**Matching a set density within a group of crystals that contain iridium**

Goal: a density of 10.904 g/cm³ ± 0.300 g/cm³ among 9 crystals that contain iridium. Candidates are calculated one by one (PBE, VASP). Already available for all candidates is the mean atomic mass:

<table>
<tr><th>candidate</th><th>mean atomic mass (u)</th></tr>
<tr><td>FeNi2Ir (P-3m1)</td><td>91</td></tr>
<tr><td>BaSrIrO4 (I4mm)</td><td>69</td></tr>
<tr><td>AlNiCuIr (R3m)</td><td>85</td></tr>
<tr><td>CoIr (NiAs type)</td><td>126</td></tr>
<tr><td>CuIr2 (I4/mmm)</td><td>149</td></tr>
<tr><td>Pt2Ir2SiGe3 (Pm)</td><td>128</td></tr>
<tr><td>Sc4Al2CuIr (R-3m)</td><td>61</td></tr>
<tr><td>Li2GaIr (F-43m)</td><td>69</td></tr>
<tr><td>TaIr3O8 (Cmmm)</td><td>74</td></tr>
</table>

Among crystals that contain iridium, a higher mean atomic mass has mostly gone with a higher density in earlier results, and the choice follows this.

For CuIr2, tried first, the density comes out at 17.849 g/cm³. The result is too high. FeNi2Ir, with the lower mean atomic mass of 91 u, follows and gives 12.270 g/cm³. A linear estimate places the target near a mean atomic mass of 77 u. Of the remaining candidates, TaIr3O8 (74 u) is closest and yields 10.822 g/cm³. This is the crystal sought. The search took three runs.